The question is which of 11 crystals of four elements has a band gap of 1.7 eV, within 0.1 eV. I calculated the band gap for one candidate at a time, with PBE in FLEUR. Before these calculations, the structures were relaxed with r2SCAN. The mean atomic mass is already known for each candidate. Here it is:

```
candidate,structure,mean atomic mass (u)
HfTa3Al2C2,P3m1,100
KSn2BiO6,Fm-3m,58
Cs3CdPb2F9,P-3m1,73
MgZnHg2O4,Pmmm,69
SrZrAl2O6,P4/mmm,33
ZnIn4CdO8,F-43m,55
Bi2SbTe2S,P-3m1,138
InCu2Au2Sn,I4mm,126
SrCaPCl,P4/mmm,49
La2Pt2SiGe,Imm2,128
AlGaBN3,P3m1,25
```

Earlier results for crystals of four elements show that those with a higher mean atomic mass mostly have a smaller band gap. I used that to choose among the candidates. The search began with HfTa3Al2C2. That gives 0.0 eV. The value is too low. Next came SrCaPCl, with a lower mean atomic mass of 49 u. That gives 0.2 eV. Too low, so I picked AlGaBN3, whose mean atomic mass is lower at 25 u. Its result is 2.9 eV. The last two results, on a straight line, reach the target at a mean atomic mass near 36 u. Among the candidates left, SrZrAl2O6 is nearest with 33 u. It comes out at 1.8 eV. That matches the target of 1.7 eV. The search ends with this crystal, after four runs.